For Sn (I4_1/amd), I want to know at which share of Sn replaced by Si the lattice parameter a equals 4.781 Å to within 0.030 Å. I run VASP with PBEsol at a series of settings to find out. I have set up calculations at 0, 33.3, 66.7, 83.3 and 100 % only. Settings between these values are not possible.

At 0 % I get 5.793 Å. Since the first value, taken at one end of the available settings, was too high, the remaining candidates all lie on a single side. Next comes 33.3 %, and it gives 5.449 Å. From a straight line through the two most recent points, the target should be near 98 %. Running at 100 %, the closest available setting, gives 4.781 Å. Since this is within the tolerance, no further runs were needed.